Calculations with PBEsol in FLEUR MaX-R8.1, done one candidate at a time, were used to find which of 11 crystals of space group Pm that contain nitrogen has a band gap of 3.388 eV, within 0.100 eV. Mean atomic mass is available for all candidates beforehand:

\begin{tabular}{lr}
\hline
candidate & mean atomic mass (u) \\
\hline
Y2Sc6AlInN10 & 36 \\
GaIn3N4 & 59 \\
ScAl2GaN4 & 28 \\
Y3Sc2InN6 & 46 \\
TaNbCN & 75 \\
GaAl3N4 & 26 \\
Hf3Ti2WN6 & 75 \\
YSc4InN6 & 39 \\
Hf3Ti2MoN6 & 68 \\
ScGa2InN4 & 44 \\
YSc4AlIn2N8 & 40 \\
\hline
\end{tabular}

For crystals of space group Pm that contain nitrogen, previous results show a trend: higher mean atomic mass, mostly smaller band gap. The choice of candidates follows it.

Starting with Hf3Ti2MoN6, the band gap comes out as 0.000 eV.

Below target, so the next candidate has a lower mean atomic mass: GaAl3N4 at 26 u. It gives 3.444 eV.

That is close enough to 3.388 eV to be within the tolerance, so this crystal is the one sought.